I wanted to find, among 9 crystals of three elements, one with a Young's modulus of 61.7 GPa give or take 10.0 GPa. Each candidate was calculated in turn with PET-OMat-S in UPET. The table below lists the mean nearest-neighbour distance of every candidate, as known from earlier calculations.

| candidate | mean nearest-neighbour distance (Å) |
|---|---|
| Al5Sb3As2 (R3m) | 2.58 |
| Co3RhRu (Cm) | 2.51 |
| SiGeSn2 (Cm) | 2.56 |
| TbIrSi2 (Immm) | 2.55 |
| Ta3WN4 (P2/m) | 2.23 |
| NbVC2 (P-6) | 2.06 |
| CoAu3Sn4 (P2/m) | 2.68 |
| Zr3BiN (Cmcm) | 2.44 |
| Hf2VC3 (I4/mmm) | 2.17 |

I chose the next candidate using a trend from earlier results: for crystals of three elements, a larger mean nearest-neighbour distance mostly means a lower Young's modulus.

First I calculated SiGeSn2 and got 80.0 GPa.

Since the value is too high, the next choice is Al5Sb3As2, whose mean nearest-neighbour distance is larger at 2.58 Å. The result is 78.5 GPa.

With the value too high, the next candidate is CoAu3Sn4, with a larger mean nearest-neighbour distance (2.68 Å). It yields 61.0 GPa.

So this crystal is the answer, after three runs.